Among 11 sheets that contain tellurium, which one has an electron affinity of 4.29 eV to within 0.02 eV? I find out by calculating candidates one by one with PBE, in GPAW. The structures used here had been relaxed beforehand with rev-vdW-DF2, not with the method of the calculations themselves. Earlier calculations give the following values of band gap for the candidates.

```
candidate                      form  band gap (eV)
GeSnSb4Te8                 2 layers           0.40
WTe2                       4 layers           0.92
PbSb2Te4               single layer           0.83
GaTe                       3 layers           0.69
Sb4Te3Se3              single layer           0.65
SnBiSbTe4                  2 layers           0.43
SnSb2Te4    turned 180°, Te over Te           0.56
WMoTe4                     2 layers           0.99
VTe2                   single layer           0.24
CdPTe3                     2 layers           0.61
GeBi2Te4       parallel, Te over Te           0.96
```

The choice is guided by a trend seen earlier for sheets that contain tellurium. Where the band gap is larger, the electron affinity is mostly smaller. The first candidate is CdPTe3, and its electron affinity comes out as 4.35 eV. Too high. I therefore pick GaTe, whose band gap is larger at 0.69 eV, and obtain 4.06 eV. From the last two results, a straight line points to a band gap of about 0.63 eV. I take Sb4Te3Se3, whose band gap of 0.65 eV is the closest remaining, and get 4.29 eV. This crystal fits 4.29 eV, and it ends the search after three runs.